# Finding a crystal with a chosen effective hole mass among crystals of space group P4/nmm

Using PBE calculations in FLEUR, one crystal at a time, we look among 9 crystals of space group P4/nmm for an effective hole mass of 0.830 mₑ, within 0.030 mₑ. The calculations were done on structures relaxed beforehand with a separate method, PBEsol. For each candidate, the band gap has been calculated before, and we gather these values in the table below.

```
candidate  band gap (eV)
ScInN2             0.492
CaLiSb             0.756
CaIF               4.124
BaLiTeF            2.655
KAgTe              0.831
SrCaH4             0.447
YClO               4.985
RbTlO              0.759
BaAuTeF            0.681
```

Earlier results for crystals of space group P4/nmm show that those with a larger band gap mostly have a larger effective hole mass, and we use this to guide the choice among the candidates.

For CaLiSb, our first candidate, the result is 0.274 mₑ. This is too low, so we turn to a crystal with a larger band gap: CaIF, whose band gap is 4.124 eV. It gives 0.828 mₑ. The result meets the condition, so this is the crystal sought, found after two runs.